Target transverse speed of sound: 3.51 km/s, within 0.03 km/s. Candidates: 9 crystals of space group Cmmm. Calculated one by one, PBEsol, Quantum ESPRESSO.

Each candidate's mean atomic mass is already available. Here it is.

\begin{tabular}{lr}
\hline
candidate & mean atomic mass (u) \\
\hline
TiIrO4 & 50.7 \\
HfSnO4 & 60.2 \\
Al4RuOs & 66.5 \\
ScSbO4 & 38.5 \\
SiGe2SnO8 & 35.0 \\
HfGe2SnO8 & 47.5 \\
ZrGe2SnO8 & 40.3 \\
TiGe2SnO8 & 36.7 \\
ScAlIn2N4 & 44.7 \\
\hline
\end{tabular}

Among crystals of space group Cmmm, earlier results link a higher mean atomic mass to a lower transverse speed of sound in most cases. The choice follows this.

First candidate: ScSbO4. Transverse speed of sound: 4.14 km/s. Over target, so higher mean atomic mass next. Candidate HfSnO4, mean atomic mass 60.2 u. Result: 3.44 km/s. Under target, so lower mean atomic mass next. Candidate TiIrO4, mean atomic mass 50.7 u. Result: 3.52 km/s. That matches the target of 3.51 km/s. This is the crystal we looked for.